The band gap of ZrHfO4 (I-4m2) should reach 3.69 eV within 0.03 eV. The biaxial strain in the (001) plane is varied to find the point. Method: PBEsol, program: VASP. The available settings are -1.5, 0, +1.5 and +3 %. No others can be run.

Starting point: 0 %. Result: 4.03 eV.

This is too high. One run does not show which way to go, so a second run is made at +1.5 %. It gives 3.85 eV.

By a straight line through the last two results, the target lies near +2.8 %. +3 % is the closest setting available. It yields 3.67 eV.

The value is within the tolerance. The target was 3.69 eV. Runs made: three runs.